For Nb3Ir (Pm-3n), we search for the biaxial strain in the (001) plane that brings the strain normal to the plane to 1.6 %, accepting any result within 0.1 %. All runs use PBEsol in VASP 6.6.1. Runs are available at -2.4, -1.2, +1.2 and +2.4 % and at no other settings.

At +2.4 %, the starting point, the calculation yields −1.3 %. The value obtained so far is too low. Since a crystal that is stretched in a plane usually gets thinner across it, the next run uses −1.2 %, which gives 0.7 %.

Drawing a straight line through the last two points puts the target near −2.8 %. We run the closest available setting, −2.4 %, and obtain 1.5 %. With this result inside the tolerance, we stop after three runs.